Looking for the right band gap among crystals that contain cadmium

The search is for one of 12 crystals that contain cadmium with a band gap of 2.706 eV, give or take 0.080 eV. Each candidate is calculated in turn with HSE06@PBE in GPAW. For the geometry, an earlier relaxation with PBEsol was used. The mean atomic mass of every candidate is already known:

```
candidate       structure  mean atomic mass (u)
Cd2Pb2SeS3           P3m1                   102
CdTe2                Pa-3                   123
MgCdO2               R-3m                    42
Mg2Cd4Te5Se            Cm                   101
RbKY2Cd2As4            Cm                    83
CdS           zinc blende                    72
ZnCdTeSe              R3m                    96
Cs2ZnCdO3              Pc                    70
Zn6Cd2TeSeS6           Pm                    64
Mg2ZnCdO4            R-3m                    36
Sr3CdF8             Pm-3m                    44
Cd2Sn3O8             C2/m                    55
```

Earlier results for crystals that contain cadmium offer a useful guide: those with a higher mean atomic mass mostly have a smaller band gap. Cd2Pb2SeS3 goes first, and its band gap comes out at 1.872 eV. Since the value falls short, we look for a lower mean atomic mass and choose RbKY2Cd2As4, with 83 u. Its result is 1.384 eV. The result for RbKY2Cd2As4 moved away from the target, against the rule of thumb, so the mean atomic mass is not all that counts. The search goes on. Since the value falls short, we look for a lower mean atomic mass and choose Zn6Cd2TeSeS6, with 64 u. Its result is 1.504 eV. That is too low, so the next pick has a lower mean atomic mass: Sr3CdF8, at 44 u. It gives 7.082 eV. On a straight line through the last two results, the target falls at a mean atomic mass of about 60 u. So we try Cd2Sn3O8, the closest one left at 55 u, and get 2.749 eV. That settles it: this crystal is the one we were after.